Search among crystals that contain sodium for a target linear thermal expansion coefficient at 300 K

The question is which of 13 crystals that contain sodium has a linear thermal expansion coefficient at 300 K of 8.74 ×10⁻⁶/K, within 0.80 ×10⁻⁶/K. The linear thermal expansion coefficient at 300 K is calculated with PBEsol in VASP, one candidate at a time.

The Debye temperature of each candidate is known from earlier calculations. The values are listed below.

\begin{tabular}{lrr}
\hline
candidate & structure & elastic Debye temperature (K) \\
\hline
NaLi5Sb2 & P3m1 & 314.76 \\
NaLi2Y3S6 & C2/m & 373.28 \\
Na4BrCl3 & Pm-3m & 279.87 \\
NaScSe2 & R-3m & 311.88 \\
NaAg3Cl4 & Pm-3m & 183.01 \\
NaLaS2 & R-3m & 289.93 \\
Na2Te & antifluorite & 204.31 \\
Na7LiS4 & P-43m & 357.49 \\
NaNbO3 & R3c & 500.29 \\
NaZnP & P4/nmm & 355.84 \\
Na5Li3Te4 & P-43m & 198.15 \\
NaNbS2 & P6\_3/mmc & 447.41 \\
NaAlGe & half-Heusler & 386.27 \\
\hline
\end{tabular}

For crystals that contain sodium, earlier results link the Debye temperature to the linear thermal expansion coefficient at 300 K. A higher Debye temperature mostly means a smaller linear thermal expansion coefficient at 300 K. Candidates are chosen accordingly.

The search starts with Na5Li3Te4. The calculated linear thermal expansion coefficient at 300 K is 27.72 ×10⁻⁶/K.

The value lies above the target. So the next candidate should have a higher Debye temperature. NaNbS2 is chosen, at 447.41 K. Its result is 11.20 ×10⁻⁶/K.

A linear estimate from the last two results gives a Debye temperature of about 484.53 K. The closest remaining candidate is NaNbO3, with 500.29 K. Its result is 8.85 ×10⁻⁶/K.

This crystal matches the target of 8.74 ×10⁻⁶/K. The search is complete after three runs.